# Search over biaxial strain in the (001) plane for a set volume per atom in Sc5AlN6 (C2/m)

The question is at what biaxial strain in the (001) plane the volume per atom of Sc5AlN6 (C2/m) reaches 11.156 Å³, to within 0.040 Å³. It is answered by calculations with PBE in VASP 6.6.1. We can run at 0, +1, +2 and +3 % and at no other settings.

Starting at +1 %, the result is 11.250 Å³. Current result too high. Physically, stretching a crystal usually gives it more volume. That points towards 0 %, which returns 11.075 Å³. Neither 0 % nor +1 % is close enough, although 11.156 Å³ lies between their results and no setting exists in between. The nearer of the two is 0 %, at 11.075 Å³. A linear estimate gives roughly +0.5 % for the target.